### Adjusting the biaxial strain in the (10-10) plane to set the mean nearest-neighbour distance of SiGe (P6_3mc)

The target is a mean nearest-neighbour distance of 2.400 Å for SiGe (P6_3mc), with a tolerance of 0.001 Å. We vary the biaxial strain in the (10-10) plane and calculate each setting with r2SCAN in the unnamed code. For this question the available settings are -0.5, 0, +0.5 and +1 %. Intermediate values cannot be run.

A first run at 0 % yields 2.397 Å. The result so far is too low, and stretching a crystal usually moves its atoms apart. On that basis the search continues with +1 %, which returns 2.402 Å. From the last two runs, a linear estimate gives about +0.60 %. At +0.5 %, the nearest available setting, the result is 2.400 Å. Since this is within the tolerance, we stop here.